**AlFeCo2 (Heusler): lattice parameter c controlled by share of Al replaced by In**

This entry determines the share of Al replaced by In at which the lattice parameter c of AlFeCo2 (Heusler) reaches 5.8817 Å, within 0.0100 Å, using r2SCAN calculations in the unnamed code. Runs exist for 0, 33.3, 66.7 and 100 % only.

Starting at 33.3 % yields 5.7797 Å. Since one run cannot show the direction, a second is made at 0 % after this low value. It returns 5.6614 Å.

The last two runs, joined by a straight line, point to roughly 62 %. 66.7 % is the closest setting available and yields 5.8751 Å. With that, the result lies within the tolerance, and the search stops after three runs.